We look for the biaxial strain in the (001) plane that brings the mean nearest-neighbour distance of YGa5Co (P4/mmm) to 2.616 Å. A deviation of 0.002 Å is allowed. The method is r2SCAN, in VASP. The choice of setting is limited to 0, +0.75, +1.5 and +2.25 %.

The calculation at 0 % comes first. It gives 2.593 Å. The current value is too low. Physics tells us that stretching a crystal usually moves its atoms apart. This points to +0.75 %, which gives 2.606 Å. From the last two runs, a straight line puts the target at about +1.33 %. The nearest setting is +1.5 %. There we get 2.615 Å. This is within the tolerance of the target value. We stop here after three runs.